### Finding the biaxial strain in the (0001) plane that gives GeO2 (P3_121) a set density

At which biaxial strain in the (0001) plane does the density of GeO2 (P3_121) come to 4.360 g/cm³, within 0.020 g/cm³? We find out with PET-OMAD-S in UPET. Only a fixed set of settings is available: -3, -1.5, 0, +1.5 and +3 %.

We begin with 0 %. This gives 4.256 g/cm³.
Our current result is too low. Because stretching a crystal usually lowers its density, we choose -3 % next. That run gives 4.465 g/cm³.
A straight line through the last two runs reaches the target at about -1.5 %. The nearest available setting is -1.5 %. It gives 4.358 g/cm³.
We are within the tolerance now, and the search stops after three runs.

The table below gives the runs in the sequence they were made.

| strain (%) | density (g/cm³) |
|---|---|
| 0 | 4.256 |
| -3 | 4.465 |
| -1.5 | 4.358 |